Finding the biaxial strain in the (0001) plane at which Al2CdSnO6 (P-3m1) reaches a set minimum direct gap

This search finds the biaxial strain in the (0001) plane that gives Al2CdSnO6 (P-3m1) a minimum direct gap of 1.23 eV, within 0.02 eV. Each run is a PBE0 calculation in VASP. The crystal structures were relaxed beforehand with r2SCAN+D3(BJ). The accessible settings are limited to -1.5, -0.75, 0, +0.75 and +1.5 %.

The first run, at 0 %, gives 1.13 eV. This is too low, and a single run does not show which way to go. A second run at +1.5 % gives 1.02 eV. The linear estimate from the last two runs is about −1.36 %. The closest setting available is −1.5 %, which gives 1.34 eV. By a linear estimate the target lies at about −0.47 %. The run at −0.75 %, the nearest setting, gives 1.22 eV. This matches the target within the tolerance. The search ends here, after four runs.